The strain along [0001] under uniaxial stress at which the volume per atom of Cs2O (R-3m) reaches 40.60 Å³, within 0.08 Å³, is sought here by calculations with BLYP in SIESTA 5.4.2. The settings considered here are restricted to -2, -1, 0, +1 and +2 %.

The search is begun at 0 %, where 41.57 Å³ is found. It is known that stretching a crystal usually gives it more volume. With the current value too high, the calculation was therefore repeated at -2 %, which yielded 40.57 Å³. With 40.57 Å³ at -2 %, the target is met within the tolerance.